# The mean nearest-neighbour distance of SiGeN2 (R3m) as a function of biaxial strain in the (0001) plane

Using PBE+D3(BJ) in VASP, I searched for the biaxial strain in the (0001) plane that brings the mean nearest-neighbour distance of SiGeN2 (R3m) to 1.833 Å, within 0.001 Å. The available settings are -2, -1, 0, +1 and +2 %. No runs are possible between or beyond these values.

I started at 0 %, which gave 1.820 Å. The value so far is too low. Since stretching a crystal usually moves its atoms apart, I moved to +1 %, which gave 1.827 Å. A straight line through the last two runs reaches the target at about +1.9 %. The nearest setting available is +2 %, and it gave 1.833 Å. Since this lies within the tolerance, no further runs were needed. The search took three runs in total.